Which of 12 crystals of space group Pmma has a density of 5.7 g/cm³, within 0.3 g/cm³? This is found by calculations with PBE in VASP 6.6.1, one candidate at a time.

The candidates are listed below, with their known mean atomic mass.

| candidate | mean atomic mass (u) |
|---|---|
| CoNiAs2 | 67 |
| TiSnO4 | 38 |
| TiAu | 122 |
| ZrTaCu2 | 100 |
| CaPbO2 | 70 |
| VMoC2 | 43 |
| NbMoN2 | 54 |
| SiGe | 50 |
| NaLaZr2O6 | 44 |
| ZnCdSiO4 | 39 |
| ZrTiGe2 | 71 |
| HfSiO4 | 45 |

Earlier results for crystals of space group Pmma show that those with a higher mean atomic mass mostly have a higher density. This is used to guide the choice. The first candidate is VMoC2. Its density comes out as 7.1 g/cm³. This is too high. So a crystal with a lower mean atomic mass is taken next: TiSnO4, with 38 u. It gives 2.4 g/cm³. The result is too low. A higher mean atomic mass is therefore sought. ZnCdSiO4 is chosen (39 u), and it gives 5.6 g/cm³. The target of 5.7 g/cm³ is met by this crystal. The search stops here.